**W2MoSi6 (C222): setting the volume per atom by strain along [100] under uniaxial stress**

Goal: find the strain along [100] under uniaxial stress at which W2MoSi6 (C222) has a volume per atom of 13.58 Å³ within 0.02 Å³, using PBEsol calculations in GPAW 26.7.0. At settings other than 0, +1.5, +3 and +4.5 %, no runs can be done.

At +1.5 %, the first run gives 13.45 Å³.

Next is +3 %, chosen because stretching a crystal usually gives it more volume and the value so far is too low. It gives 13.58 Å³.

The target of 13.58 Å³ is met within the tolerance, and the search is complete after two runs.